## Looking among films that contain arsenic for one with a given electron affinity

The question is which of 11 films that contain arsenic has an electron affinity of 4.15 eV, within 0.02 eV. The electron affinity is calculated with PBE in VASP 6.6.1, one candidate at a time. Earlier calculations give the band gap of every candidate, listed below.

| candidate | crystal structure | film | band gap (eV) |
|---|---|---|---|
| AlIn4As3P2(11-20) | R3m | 8.5 Å | 1.124 |
| Ga2AsN(11-20) | P3m1 | 5.4 Å | 0.498 |
| Al2GaAs3(100) | – | 10 Å, As at the surface | 0.840 |
| Y4CdAs4S(11-20) | R3m | 4.5 Å | 0.892 |
| AlBAs2(11-20) | – | 9 Å, As at the surface | 0.430 |
| Al5As2P3(100) | Imm2 | 5.9 Å | 0.339 |
| Al4GaAsP4(010) | Cm | 3.9 Å | 2.115 |
| Ga2In3AsP4(11-20) | R3m | 6.2 Å | 0.630 |
| AlB2AsP2(11-20) | P3m1 | 8.7 Å | 0.519 |
| Al6As5P(010) | Cm | 12.1 Å | 1.061 |
| Ga2In3As5(100) | I-4m2 | 8.5 Å | 0.788 |

Among films that contain arsenic, a larger band gap mostly goes with a smaller electron affinity, at least in earlier results. That is a useful guide here. Starting with Ga2In3AsP4(11-20), the result is 4.59 eV. Too high. Moving to a larger band gap, the next candidate is AlIn4As3P2(11-20) at 1.124 eV, giving 4.00 eV. Based on a straight line through the previous two results, a band gap of about 0.998 eV should do it. That makes Al6As5P(010) (1.061 eV) the best choice left, and it gives 4.31 eV. After three runs, I have to report no hit. The guiding rule, together with what the runs gave, puts the band gap of the wanted crystal between 1.061 eV and 1.124 eV, with 4.15 eV as the aim. No candidate left untried falls there. Nearest was AlIn4As3P2(11-20), with 4.00 eV.